For SrMnBi2 (I4/mmm), the pressure is sought at which a mean nearest-neighbour distance of 3.056 Å is obtained, with a tolerance of 0.004 Å. All runs were carried out with PBEsol in CP2K. Runs are possible at 0, 1.5, 3 and 6 GPa only, and no other settings were considered.

The initial run is performed at 0 GPa and gives 3.107 Å. It is known that pressure usually brings the atoms closer together. With the value so far too high, 3 GPa was therefore calculated next, giving 3.055 Å. This is within the tolerance of the target, 3.056 Å, and the search was ended after two runs.